## Selecting from crystals that contain copper by bulk modulus

This section identifies which of 10 crystals that contain copper has a bulk modulus of 181 GPa, within 5 GPa. We calculated candidates one by one with PET-OMat-S in UPET.

We list below the formation energy of each candidate. The values come from earlier calculations.

| candidate | formation energy (eV/atom) |
|---|---|
| ZnCuS4 (P2_1/c) | −0.23 |
| CuAgHgGeSe4 (Aem2) | −0.19 |
| Co2Cu3IrWMo (Pm) | 0.14 |
| CoNi2Cu (P-6m2) | 0.02 |
| RbScCuN2 (P-4m2) | −0.45 |
| Al2Cu5Rh (R-3m) | −0.23 |
| Cu2HgGeTe4 (I-42m) | −0.13 |
| CoCuAs4 (P-1) | −0.05 |
| CuRh2Sn (Heusler) | −0.34 |
| NiCuRh (P3m1) | 0.07 |

For crystals that contain copper, earlier results show that the bulk modulus is mostly higher where the formation energy is higher. The search made use of this. We began with Co2Cu3IrWMo, which gives 208 GPa. To lower the result, we chose NiCuRh, whose formation energy is lower (0.07 eV/atom). This gives 182 GPa. The result lies within the tolerance. This crystal is the one sought for a target of 181 GPa, found after two runs.